Question: what pressure gives NaCl (rock salt) an entropy at 298 K of 33.1 J/(K·mol of atoms), within 0.3 J/(K·mol of atoms)? Runs at several settings with PBEsol in VASP 6.6.1 answer it. Only the following settings can be run: 0, 2, 4 and 6 GPa.

A first calculation at 0 GPa gives 35.8 J/(K·mol of atoms). Next run: 2 GPa, which gives 33.3 J/(K·mol of atoms). It was chosen because the first run used a setting at one end of the range and gave too high a value, so all remaining candidates lie on one side. The result falls within the tolerance. No further runs are needed.